Finding a crystal with a given volume per atom among crystals that contain sulfur

Using UPET with PET-OMat-S, we calculate the volume per atom of 11 crystals that contain sulfur one at a time, until one reaches 18.91 Å³ within 0.40 Å³. For guidance, the known mean atomic mass of every candidate is listed here.

```
candidate         mean atomic mass (u)
Cu3SbTe2S2 (C2)                     79
NaS (NiAs type)                     28
LiCrS2 (C2/m)                       31
Au2GeS3 (Imm2)                      94
Pb5TeS4 (C2/m)                     129
Na4SeSO8 (F222)                     24
SeS3 (Im-3m)                        44
CaCo2S4 (spinel)                    41
CdHg4S5 (I-4m2)                    108
Zn6SeS5 (P3m1)                      53
ZnCd2SeS2 (Imm2)                    72
```

Guiding the search is a trend seen earlier in crystals that contain sulfur, whose members with a higher mean atomic mass mostly show a larger volume per atom.

We start with CdHg4S5, which gives 26.81 Å³.

Above target, so we choose a lower mean atomic mass. SeS3 (44 u) gives 18.68 Å³.

That matches the target of 18.91 Å³, and the search among crystals stops here.